For ZrAgTeSe (R3m), we vary the pressure and calculate the mean nearest-neighbour distance with PBEsol in VASP until it meets 2.7626 Å, within 0.0030 Å. For this question, the workflow performs runs at 0, 2, 4, 6 and 8 GPa and at no intermediate setting.

A first run at 0 GPa returns 2.7980 Å.

Because pressure usually brings the atoms closer together, a result that is too high points to 4 GPa as the next setting. That run gives 2.7609 Å.

That is within the tolerance, which ends the search after two runs.